Here the task is to tune the biaxial strain in the (0001) plane until the density of Ge7Sn (P3m1) is 5.275 g/cm³, within 0.010 g/cm³. The runs are done with PBEsol in GPAW. Keep in mind that runs exist for 0, +1, +2 and +3 % only.

Starting at 0 %, we obtain 5.351 g/cm³. We move to +1 %, since the value so far is too high and stretching a crystal usually lowers its density. This run gives 5.271 g/cm³.

This is within the tolerance, so the search ends here. For exactly 5.275 g/cm³, interpolating between the runs gives a setting of about +0.95 %.